## Selecting among crystals of three elements by their volumes per atom

Which of 10 crystals of three elements reaches a volume per atom of 12.50 Å³ within 0.20 Å³? I address this with r2SCAN+SOC calculations in the unnamed code, one candidate after another. For guidance, the table below gives the known mean atomic mass of each candidate.

```
candidate           mean atomic mass (u)
In2Ni3Ag (P6/mmm)                   85.6
Zr3TaC4 (Pm-3m)                     62.8
Ta6CN2 (P-31m)                     125.1
HfTiO4 (I4_1/a)                     48.4
YSc2N3 (P2_1/m)                     36.8
VMoC (P2/m)                         53.0
Hf3AlC2 (P6_3/mmc)                  97.7
Rh2WO6 (P4_2/mnm)                   54.0
TiNbN2 (Pmm2)                       42.2
Ge3Sn2C (P3m1)                      77.9
```

Since earlier results for crystals of three elements mostly pair a higher mean atomic mass with a larger volume per atom, I use the mean atomic mass to pick which candidate to try. Ge3Sn2C is calculated first and gives 22.44 Å³. The value lies above the target, so I select YSc2N3, with a lower mean atomic mass of 36.8 u. I find 12.48 Å³. I therefore take this crystal as the one I was looking for, since its result meets the target within the tolerance. In total I made two runs.